### Selecting one of the sulfur vacancies by defect formation energy

I looked among 12 sulfur vacancies for a defect formation energy of 3.636 eV, within 0.100 eV. The defect formation energy was calculated for one candidate after another, with r2SCAN+D3(BJ) in VASP 6.6.1.

Earlier calculations give the maximum shift of a host atom of all candidates, as listed below.

```
candidate   crystal structure                                               defect  max. shift of a host atom (Å)
Hf3Se5S                  P3m1                          S vacancy, cell of 35 atoms                            0.1
ZrTaS4                   P2/m  S vacancy (next to 1 Ta and 2 Zr), cell of 23 atoms                            0.4
TaWS4                   P-6m2           S vacancy (next to 3 Ta), cell of 23 atoms                            0.4
BiSBr                    Pnma                          S vacancy, cell of 23 atoms                            0.5
TaW3S8                   Pmm2            S vacancy (site 4 of 4), cell of 23 atoms                            0.1
NbGaSe2S2                  Pm            S vacancy (2-fold site), cell of 23 atoms                            0.8
Mo4Te3SeS4               P3m1            S vacancy (site 1 of 4), cell of 35 atoms                            0.2
W2MoTeS5                   Cm            S vacancy (site 1 of 5), cell of 26 atoms                            0.1
TaWSe3S                  P3m1                          S vacancy, cell of 23 atoms                            0.0
Zr2HfSe3S3               P3m1            S vacancy (site 1 of 3), cell of 35 atoms                            0.1
NbMo3Se4S4                 Pm            S vacancy (site 1 of 4), cell of 23 atoms                            0.1
WMo3S8                   Pmm2            S vacancy (site 1 of 4), cell of 23 atoms                            0.0
```

I relied on a trend seen in earlier results for sulfur vacancies: where the maximum shift of a host atom is larger, the defect formation energy mostly falls.

My first calculation was for the S vacancy in NbGaSe2S2. The result is 1.295 eV. Too low, so I looked for a smaller maximum shift of a host atom and took the S vacancy in Mo4Te3SeS4 (0.2 Å). The result is 3.674 eV. This crystal is the one I was looking for.